The aim is to find the biaxial strain in the (11-20) plane that brings the strain normal to the plane of EuZnCdP2 (P3m1) to −0.931 %, with a tolerance of 0.200 %. Runs were done with MACE-MPA-0 in MACE. Only a fixed set of settings can be used for the runs, namely -3, -1.5, +1.5 and +3 %.

The first run, at −1.5 %, gives 1.172 %.

The value so far is too high. Since a crystal that is stretched in a plane usually gets thinner across it, the next run uses +3 %, which gives −1.981 %.

A linear estimate from the last two runs puts the target at about +1.5 %. The closest setting available, +1.5 %, was used and gives −1.043 %.

With this, the tolerance is satisfied and the search was stopped.